**Which of the crystals of space group Cm that contain nitrogen reaches a given maximum zone-centre phonon frequency without LO shift**

Among 14 crystals of space group Cm that contain nitrogen, the search looks for one with a maximum zone-centre phonon frequency without LO shift of 746 cm⁻¹ (within 30 cm⁻¹). Each candidate is calculated separately with PET-MAD-S 1.6 in UPET.

The following table collects the mean nearest-neighbour distance of the candidates, as found in earlier calculations.

| candidate | mean nearest-neighbour distance (Å) |
|---|---|
| Ta2Nb3CN4 | 2.21 |
| AlGaSbN | 2.10 |
| Ti2VMoN4 | 2.06 |
| Al2InB3N6 | 1.66 |
| Al3GaSb3N | 2.29 |
| Y2Al3BN6 | 1.83 |
| ZrHfTi2N4 | 2.16 |
| Zr3HfTiN5 | 2.22 |
| InBPN | 1.85 |
| TiTaCN | 2.15 |
| GaInSbN | 2.02 |
| Ta2Nb2CN3 | 2.15 |
| Al2GaPN2 | 1.99 |
| YAlGa2N4 | 1.95 |

Within crystals of space group Cm that contain nitrogen, previous results show an opposite trend between the two properties: as the mean nearest-neighbour distance increases, the maximum zone-centre phonon frequency without LO shift mostly decreases. The next candidate is chosen with this in mind.

The search begins with Al2GaPN2, which gives 681 cm⁻¹. To bring the result up, the search picks a crystal with a smaller mean nearest-neighbour distance: YAlGa2N4 (1.95 Å). It gives 744 cm⁻¹. This crystal meets the target of 746 cm⁻¹, which ends the search.